The search is for one of 14 crystals that contain antimony with a transverse speed of sound of 4.037 km/s, give or take 0.100 km/s. Each candidate is calculated in turn with PET-OMAD-S in UPET. The table below collects the mean nearest-neighbour distance of each candidate, taken from earlier calculations.

| candidate | structure | mean nearest-neighbour distance (Å) |
|---|---|---|
| Ca2SnSb | Amm2 | 3.0860 |
| ScSb | rock salt | 2.9013 |
| In5Sb2P3 | I-4m2 | 2.6190 |
| In6Sb3As2P | P31m | 2.6505 |
| CoSb | NiAs type | 2.5552 |
| B2SbAs | P-4m2 | 2.1391 |
| In7Au4Sb | P-43m | 2.8325 |
| MoSb | WC type | 2.7091 |
| CaMg2SbAs | P-3m1 | 2.8107 |
| GaAuPdSb | P3m1 | 2.6630 |
| B3SbAsP | Cm | 2.0209 |
| Ga2SbP | P-4m2 | 2.4559 |
| Li2NbSbO6 | R-3 | 1.9683 |
| AuSbS2 | R-3m | 2.6847 |

Among crystals that contain antimony, a larger mean nearest-neighbour distance has mostly gone together with a lower transverse speed of sound in earlier results. That helps decide which candidate to try.

1. CaMg2SbAs goes first, and its transverse speed of sound comes out at 2.849 km/s.
2. That falls short of the target, which points to a smaller mean nearest-neighbour distance. The choice is Ga2SbP, with a mean nearest-neighbour distance of 2.4559 Å, and it comes out at 2.600 km/s.
3. Contrary to the rule of thumb, Ga2SbP takes us further from the target. The mean nearest-neighbour distance is clearly not the whole story, but the search continues. Since the value falls short, we look for a smaller mean nearest-neighbour distance and choose Li2NbSbO6, with 1.9683 Å. Its result is 4.091 km/s.

This is the crystal we were looking for.